The task in this entry is to find the biaxial strain in the (0001) plane at which the band gap of SrCa2As2 (P-3m1) comes to 1.417 eV, with a tolerance of 0.010 eV. I use PBEsol in FLEUR MaX-R8.1. Before these calculations I relaxed the crystal structures with a different method, r2SCAN. Only the settings -2.4, -1.2, 0, +1.2 and +2.4 % are open to calculation.

I start at 0 % and obtain 1.498 eV.
That is too high, and one run does not show which way to go, so I make a second run at +2.4 %. It gives 1.340 eV.
From the last two runs, a straight line points to about +1.2 %. At +1.2 %, the nearest available setting, the result is 1.423 eV.
The result falls inside the tolerance, and I stop the search at this point.